Na2Te (antifluorite): adjusting pressure to reach a given lattice parameter a

This entry determines, by PBEsol calculations in VASP 6.6.1, the pressure at which Na2Te (antifluorite) attains a lattice parameter a of 7.0735 Å within 0.0200 Å. Only the settings 0, 1.5, 3, 4.5 and 6 GPa are open to calculation.

I start at 0 GPa and obtain 7.2372 Å. So far the result is too high. It is known that pressure usually shortens the lattice parameters. This points me to 1.5 GPa, and that run gives 7.0848 Å. This is within the tolerance, so I stop here.